This study identifies, by calculation, the strain along [11-20] under uniaxial stress required for the density of HfBe2 (P6/mmm) to equal 8.308 g/cm³ within 0.006 g/cm³. All runs use r2SCAN as implemented in VASP. The search is restricted to the discrete settings 0, +0.75, +1.5 and +2.25 %.

Starting at +2.25 %, we obtain 8.224 g/cm³. The result to date is too low. It is established that stretching a crystal usually lowers its density, so the search continues with +1.5 %, for which a value of 8.264 g/cm³ is obtained. A linear estimate based on the last two runs places the target near +0.67 %. The closest setting available is +0.75 %, which yields 8.305 g/cm³. The result agrees with 8.308 g/cm³ to within the tolerance, so the search ends here, after three runs in total.

For reference, the complete set of runs is given below in order of execution.

```
strain (%)  density (g/cm³)
2.25                  8.224
1.5                   8.264
0.75                  8.305
```